Here is the question. At which biaxial strain in the (0001) plane does the minimum optical phonon frequency of AlN (wurtzite) reach 236 cm⁻¹, within 1 cm⁻¹? We answer it with PBEsol calculations in VASP. Nothing between the listed points is computed. The available settings are 0, +1.2, +2.4 and +3.6 %.

Start with +1.2 %. The value comes out at 240 cm⁻¹. The value is above the target. We do not yet know the direction, so the next run is at +3.6 %. That gives 249 cm⁻¹. The last two runs define a straight line. That line reaches the target around +0.1 %. So we go to 0 %, which gives 236 cm⁻¹. This is close enough. The run at 0 % gives 236 cm⁻¹. The search needed three runs.